Finding the share of I replaced by Br that gives RbAuI3 (C2/m) the desired mean nearest-neighbour distance

Calculations with PBEsol in GPAW 26.7.0 were used to determine at which share of I replaced by Br the mean nearest-neighbour distance of RbAuI3 (C2/m) comes to 2.7844 Å, within 0.0090 Å. Runs are available at 0, 33.3, 66.7, 83.3 and 100 % and at no other settings, which means the setting in question can only be one of these.

The initial run is made at 83.3 % and gives 2.7068 Å. This is too low, and since one run alone does not show which way to go, a second run is made at 100 %, giving 2.6832 Å.

A straight line through the last two runs reaches the target at about 28 %, so the nearest available setting, 33.3 %, is taken next and gives 2.7881 Å. This satisfies the tolerance, and the search is complete.